This section searches for the share of Ga replaced by Al that brings the lattice parameter b of Ga3InAs4 (Amm2) to 8.2850 Å, to within 0.0020 Å, using PET-OMat-S calculations in UPET. The choice is limited to 0, 16.7, 50, 83.3 and 100 %, since these are the only settings at which runs can be made.

The first run, at 100 %, gives 8.2674 Å. A result below the target from the first run, made at an extreme setting, leaves only one side of the range to explore. The search therefore moves to 50 %, where the value is 8.2839 Å. The result lies within the tolerance, and the search stops here.